At what thickness of a film with (110) faces does ZnCdTe2 (I-42d) reach a mean nearest-neighbour distance of 2.624 Å, within 0.002 Å? To find out, I run calculations with PBEsol in GPAW. Runs are possible only at the following settings: 4.4, 6.7, 8.9 and 11.1 Å.

The run at 4.4 Å comes out at 2.606 Å. The value from the first run, taken at an end of the range, was too low. The settings left to try all lie on the same side of it. Of these, 6.7 Å is next, with a result of 2.624 Å. The result is within the tolerance, so no further runs are needed. The search took two runs in total.